Finding the biaxial strain in the (0001) plane that gives BN (P6_3/mmc) a chosen band gap

The biaxial strain in the (0001) plane is varied until the band gap of BN (P6_3/mmc), calculated with LDA in PySCF, lies within 0.020 eV of 3.113 eV. All structures had first been relaxed, using rev-vdW-DF2. Calculations are available only at -1.5, 0, +1.5 and +3 %.

At 0 %, the first run gives 3.345 eV.

This is too high, and one run does not show which way to go, so a second run follows at +3 %. It gives 3.116 eV.

That is close enough to 3.113 eV. The search needed two runs in all.